# Tuning the volume per atom of Hf4Co4Si7 (I4/mmm) by strain along [001] under uniaxial stress

The target is a volume per atom of 13.824 Å³ for Hf4Co4Si7 (I4/mmm), with a tolerance of 0.010 Å³. We vary the strain along [001] under uniaxial stress and compute each setting with MACE-MPA-0 in MACE. The setup permits runs at -1, 0, +1 and +2 %. No intermediate or further settings enter the calculation.

We begin with a run at +2 %. It gives 13.992 Å³.

The current value is too high. Since stretching a crystal usually gives it more volume, the search moves to 0 %, which gives 13.818 Å³.

The value falls within the tolerance. We stop the search.

We interpolate between the runs and find 13.824 Å³ at about +0.07 %.